Among 11 crystals of space group Pmm2 that contain selenium, we calculate the volume per atom of one candidate at a time with PBEsol in the unnamed code, looking for one within 0.6 Å³ of 25.7 Å³.

The table below gives the mean atomic mass, which is known for all candidates:

| candidate | mean atomic mass (u) |
|---|---|
| Rb2Ag8Te3Se3 | 103.4 |
| Mg3Cd3SeS5 | 54.1 |
| InCuSeS | 72.3 |
| Zr4SeO7 | 46.3 |
| Nb2SeS | 74.2 |
| Pb6Te3Se2S | 151.3 |
| InAgTeSe | 107.3 |
| Cs2Ag8Te3Se3 | 109.3 |
| HgPbSeS | 129.7 |
| K2Ag8Te3Se3 | 97.6 |
| BeCdSeS | 58.1 |

Previous results give us a rule of thumb for crystals of space group Pmm2 that contain selenium. When their mean atomic mass is higher, their volume per atom is mostly larger too, and this guides the choice.

The first candidate is Nb2SeS, with a volume per atom of 16.3 Å³. Since the value falls short, we look for a higher mean atomic mass and choose HgPbSeS, with 129.7 u. Its result is 31.6 Å³. The result is above the target, so we turn to a crystal with a lower mean atomic mass, namely K2Ag8Te3Se3 (97.6 u), which gives 24.4 Å³. A straight line through the last two results puts the target at a mean atomic mass of about 103.4 u. Of the crystals left, Rb2Ag8Te3Se3 comes closest, at 103.4 u, and it gives 25.1 Å³. This is the crystal we were looking for.